At which biaxial strain in the (11-20) plane does the mean nearest-neighbour distance of Zn5CdSeS5 (P3m1) come to 2.3952 Å, within 0.0020 Å? This was answered with MACE-MPA-0 calculations in MACE. Runs were possible only at -2, -1, 0, +1 and +2 %.

At 0 %, the first run gave 2.3827 Å.

The last value came out too low. As stretching a crystal usually moves its atoms apart, the appropriate side was clear, and +2 % produced 2.4066 Å.

From a straight line through the last two points, the target lay at about +1.0 %. A run at the nearest available setting, +1 %, returned 2.3941 Å.

The result fell inside the tolerance, so no further runs were made. The search took three runs.

The table below records every run from this study in the order it was carried out.

| strain (%) | mean nearest-neighbour distance (Å) |
|---|---|
| 0 | 2.3827 |
| 2 | 2.4066 |
| 1 | 2.3941 |